Which of 16 crystals of space group P2/m has a mean nearest-neighbour distance of 2.1849 Å, within 0.0300 Å? To find out, the mean nearest-neighbour distance is calculated with PBE in SIESTA for one candidate at a time.

Each candidate's mean atomic mass is known beforehand and appears in the table below.

| candidate | mean atomic mass (u) |
|---|---|
| PtIr3 | 192.9 |
| Ba2Mg3Zr2Co2 | 72.0 |
| HfTiNbVN4 | 53.3 |
| ZrCrMo2 | 83.8 |
| Nb2O5 | 38.0 |
| AgAu2Pt | 174.2 |
| BaLuAl4Ge4 | 71.1 |
| CaLuAl4Ge4 | 61.3 |
| Hf2TiVN4 | 64.0 |
| Ag3Pt | 129.7 |
| AlAgPt2W12 | 170.7 |
| NbW2Mo | 139.1 |
| SrLuAl4Ge4 | 66.1 |
| TaW3O8 | 71.7 |
| TiMo7 | 89.9 |
| HfTiRu2O8 | 46.4 |

Within crystals of space group P2/m, earlier results show the mean nearest-neighbour distance mostly rising as the mean atomic mass does, so that a higher mean atomic mass points to a larger mean nearest-neighbour distance. This guides the selection. Calculated first, AlAgPt2W12 has a mean nearest-neighbour distance of 2.5766 Å. The result lies above the target. The next candidate therefore has a lower mean atomic mass, namely Ag3Pt at 129.7 u, and gives 2.8081 Å. Contrary to the rule of thumb, Ag3Pt lies further from the target than the previous candidate. The mean atomic mass alone does not decide the outcome, and the search goes on. With the last value too high, Nb2O5 is taken next, as its mean atomic mass (38.0 u) is lower. The calculation yields 1.9348 Å. Drawing a straight line through the last two points, one expects the target at a mean atomic mass of roughly 64.3 u. The nearest remaining crystal is Hf2TiVN4, with 64.0 u, which yields 2.1882 Å. This crystal is the one sought, and the search ends after four runs.